A search through crystals of space group P4mm for a given density

Among 9 crystals of space group P4mm, the search looks for one whose density comes to 11.53 g/cm³, give or take 0.20 g/cm³, calculating candidates one by one with r2SCAN in the unnamed plane-wave code.

The following table gives the known mean atomic mass for every candidate.

| candidate | mean atomic mass (u) |
|---|---|
| TiMoGe2 | 72.3 |
| HfPbO3 | 86.7 |
| ScHf3Al12 | 56.5 |
| BaCaTi2O6 | 36.9 |
| Al3NiRhRu | 57.3 |
| YbTiWO6 | 55.6 |
| GaCoCuRu | 73.3 |
| TiCuRhW | 99.5 |
| CaTi2SnO6 | 35.1 |

In earlier calculations on crystals of space group P4mm, a higher mean atomic mass has mostly been accompanied by a higher density, which gives the search a sensible direction.

The calculation begins with Al3NiRhRu and returns 7.44 g/cm³. That is too low, so the next candidate should have a higher mean atomic mass: TiCuRhW, with 99.5 u. It gives 11.52 g/cm³. This result is close enough to the target of 11.53 g/cm³, which makes this crystal the one sought.